This entry seeks a crystal with a surface energy of 2.57 J/m², within 0.04 J/m², among 12 films with (010) faces that contain molybdenum. Each candidate is calculated in turn with PBE, using VASP. For each candidate, the mean nearest-neighbour distance has already been calculated. The values are as follows.

```
candidate	crystal structure	film	mean nearest-neighbour distance (Å)
W3Mo(010)	Immm	6.8 Å	2.693
WMo(010)	Cmmm	9.0 Å	2.684
TaW2Mo2(010)	Fmm2	4.5 Å	2.599
Ta2WMo2(010)	Cm	6.8 Å	2.705
TiMo(010)	Cmmm	11.7 Å	2.678
Mo2AsP(010)	Pmc2_1	12.8 Å	2.439
W4Mo(010)	Fmmm	6.7 Å	2.692
W3Mo2Si10(010)	Fmmm	7.9 Å	2.547
TiMoGe2(010)	P-6m2	6.1 Å	2.543
TiMoP2(010)	Imm2	8.3 Å	2.422
Mo2C(010)	Pbcn	12.1 Å	2.085
Nb2WMo2(010)	Fmm2	4.6 Å	2.610
```

The choice is guided by earlier results for films with (010) faces that contain molybdenum, in which a larger mean nearest-neighbour distance is mostly accompanied by a higher surface energy.

The first calculation, for W3Mo(010), yields 3.24 J/m².

The result exceeds the target. The next candidate is therefore Mo2AsP(010), whose mean nearest-neighbour distance is smaller at 2.439 Å, and it yields 2.15 J/m².

Drawing a straight line through the two latest results gives a mean nearest-neighbour distance of roughly 2.537 Å. TiMoGe2(010), with 2.543 Å, is nearest among those remaining and returns 1.60 J/m².

The result for TiMoGe2(010) moved away from the target, against the rule of thumb, so the mean nearest-neighbour distance evidently does not decide the matter alone. With the result below the target, W4Mo(010) follows, having a mean nearest-neighbour distance of 2.692 Å, which is larger. Its result is 3.27 J/m².

A straight line through the last two results puts the target at a mean nearest-neighbour distance of about 2.630 Å. Of the candidates left, Nb2WMo2(010) comes nearest (2.610 Å), and it gives 2.58 J/m².

This crystal meets the target within the tolerance and is the one sought, found after five runs.